This search looks among 16 crystals of three elements for a net spin moment per atom of 3.1 μB within 0.1 μB. Each candidate is calculated in turn with PBE+U in VASP 6.6.1.

Earlier calculations already provide volume per atom for all candidates, summarised in this table.

| candidate | structure | volume per atom (Å³) |
|---|---|---|
| Cr3NiO7 | R-3 | 11.51 |
| Eu5Zn2Re3 | I2_13 | 25.77 |
| GdGa9Ni2 | P6/mmm | 17.55 |
| GaCoO3 | Cmcm | 10.49 |
| Gd3ZnNi3 | Cmcm | 19.56 |
| Gd2Ga5Cu3 | Ibam | 17.94 |
| TlFeF4 | C2/c | 16.20 |
| GdFe12C6 | R-3m | 9.45 |
| Eu4Rh7As6 | Im-3m | 18.65 |
| Gd3FeO6 | Cmc2_1 | 14.31 |
| Rb3NiO3 | P2_1/c | 20.54 |
| Ca5V3O12 | P-1 | 11.88 |
| Cr3CdO7 | R-3 | 12.69 |
| Zn3Co2O5 | P-1 | 10.08 |
| Gd4InIr | F-43m | 27.79 |
| EuInPd | Pnma | 24.94 |

Guiding the choice is a rule from earlier results for crystals of three elements: a larger volume per atom mostly comes with a larger net spin moment per atom.

The first candidate is GdFe12C6, with a net spin moment per atom of 0.4 μB.

Since the result is too low, Gd3ZnNi3 is chosen next for its larger volume per atom of 19.56 Å³, and it gives 3.1 μB.

This crystal is the one that was looked for, and the search ends here.